### Matching a prescribed effective hole mass within a set of crystals of three elements

The question here is which of 11 crystals of three elements has an effective hole mass of 0.43 mₑ, within 0.04 mₑ. The effective hole mass is calculated for one candidate at a time with PBEsol in GPAW.

Earlier calculations give the minimum direct gap of each candidate, as listed below.

```
candidate,structure,minimum direct gap (eV)
AlGa4As5,Imm2,0.659
Ga2HgS4,I-4,1.605
TiFeTe,half-Heusler,1.505
MgZnTe2,P-4m2,1.549
MgSnN2,R-3m,2.163
Si3Ge5Sn2,C2,0.618
Ba5TeSe4,I4/m,1.776
CsInSe2,I4/mcm,1.719
Mg3Te2Se,P3m1,1.823
HfPdSi,half-Heusler,1.451
CuSbS2,R3m,1.155
```

The choice of the next candidate draws on earlier results for crystals of three elements: there, a larger minimum direct gap mostly accompanies a larger effective hole mass.

The first candidate is Si3Ge5Sn2, with an effective hole mass of 0.10 mₑ. With the value too low, CuSbS2 follows, having a larger minimum direct gap of 1.155 eV. It gives 0.28 mₑ. From a straight line through the last two points, a minimum direct gap of about 1.602 eV should meet the target. The nearest candidate left is Ga2HgS4, at 1.605 eV, giving 0.38 mₑ. The last two results, joined by a straight line, point to a minimum direct gap of about 1.830 eV. With 1.823 eV, Mg3Te2Se comes closest of the remaining candidates. Its result is 0.44 mₑ. With this result inside the tolerance, the search among crystals ends after four runs.